To find a crystal with a maximum zone-centre phonon frequency without LO shift of 663 cm⁻¹ (within 40 cm⁻¹) among 15 crystals of space group R3m, I ran PBEsol calculations in VASP 6.6.1, one candidate after another.

The table below gives the mean nearest-neighbour distance for each candidate, taken from earlier calculations.

| candidate | mean nearest-neighbour distance (Å) |
|---|---|
| InBN2 | 1.7009 |
| HgCdSe2 | 2.6456 |
| NaAgCl2 | 2.5718 |
| Li3NbTe3Se | 2.5356 |
| Ti2Pt2SiGe | 2.5243 |
| WSiC2 | 1.9271 |
| GaTlSeS | 2.6803 |
| CsKNb2O6 | 2.0689 |
| CsLiTaNbO6 | 2.0013 |
| GaCuTeS | 2.3443 |
| SrZrO3 | 2.1619 |
| Si3SnO8 | 1.6337 |
| TiNb3CN3 | 2.1516 |
| Zn4CdSe2S3 | 2.3687 |
| Sc2AlInN4 | 2.1879 |

I chose candidates with one trend in mind: in earlier results for crystals of space group R3m, those with a larger mean nearest-neighbour distance tend to have a lower maximum zone-centre phonon frequency without LO shift.

The search began with NaAgCl2, giving 221 cm⁻¹. Since the result is below the target, I picked TiNb3CN3, whose mean nearest-neighbour distance is smaller, at 2.1516 Å. It came out at 698 cm⁻¹. So this is the crystal in question, and the search ended after two runs.